We determine the pressure at which CuS (P4_2/mmc) has a Fermi velocity of 6.369 ×10⁵ m/s. The tolerance is 0.030 ×10⁵ m/s. Calculations use PBE as implemented in VASP. Calculations are available only at 0, 5, 10 and 20 GPa.

The first run, at 0 GPa, gives 6.123 ×10⁵ m/s. Starting from the end of the range gives a value that falls short of the target. All remaining settings lie on one side. The next choice is 5 GPa, giving 6.361 ×10⁵ m/s. It matches 6.369 ×10⁵ m/s within the tolerance. The search ends after two runs.